**Screening crystals that contain indium for a target effective electron mass**

Using VASP with r2SCAN, I determine which of 16 crystals that contain indium has an effective electron mass of 0.32 mₑ, to within 0.02 mₑ, by calculating one candidate after another. Earlier calculations give the following minimum direct gap for the candidates.

```json
[
  {"candidate": "GaIn3Cd2O8", "structure": "R-3m", "minimum direct gap (eV)": 1.6},
  {"candidate": "ScIn3N4", "structure": "Pc", "minimum direct gap (eV)": 1.2},
  {"candidate": "InCl3", "structure": "R-3c", "minimum direct gap (eV)": 2.6},
  {"candidate": "InCuO2", "structure": "P6_3/mmc", "minimum direct gap (eV)": 1.2},
  {"candidate": "Ba2InSbO6", "structure": "P4/mmm", "minimum direct gap (eV)": 1.6},
  {"candidate": "LiInS2", "structure": "I4_1/amd", "minimum direct gap (eV)": 2.0},
  {"candidate": "In4AsP3", "structure": "Amm2", "minimum direct gap (eV)": 0.7},
  {"candidate": "Ga2InAsP2", "structure": "Cm", "minimum direct gap (eV)": 1.3},
  {"candidate": "InI", "structure": "Cmcm", "minimum direct gap (eV)": 1.6},
  {"candidate": "In2S3", "structure": "R-3c", "minimum direct gap (eV)": 1.2},
  {"candidate": "ScGaIn4N6", "structure": "P3", "minimum direct gap (eV)": 1.2},
  {"candidate": "Y2Sc2AlInN6", "structure": "P2/m", "minimum direct gap (eV)": 1.3},
  {"candidate": "LuScIn2N4", "structure": "Cm", "minimum direct gap (eV)": 1.7},
  {"candidate": "AlGa2InAs4", "structure": "P-4m2", "minimum direct gap (eV)": 0.9},
  {"candidate": "Al3Ga2InP6", "structure": "P31m", "minimum direct gap (eV)": 2.1},
  {"candidate": "Al2Ga2InN5", "structure": "Cm", "minimum direct gap (eV)": 2.1}
]
```

In earlier results for crystals that contain indium, the ones with a larger minimum direct gap have mostly shown a larger effective electron mass. This guides which candidate I try next. The first candidate is InI, which gives 0.25 mₑ. Too low. The next candidate has a larger minimum direct gap: LuScIn2N4 (1.7 eV). The result is 0.18 mₑ. The result for LuScIn2N4 moved away from the target, against the rule of thumb. The minimum direct gap is clearly not all that counts. I continue the search. With the result below the target, I go to a larger minimum direct gap and calculate Al3Ga2InP6 (2.1 eV). It gives 0.31 mₑ. This crystal is the one I was looking for, so the search ends here.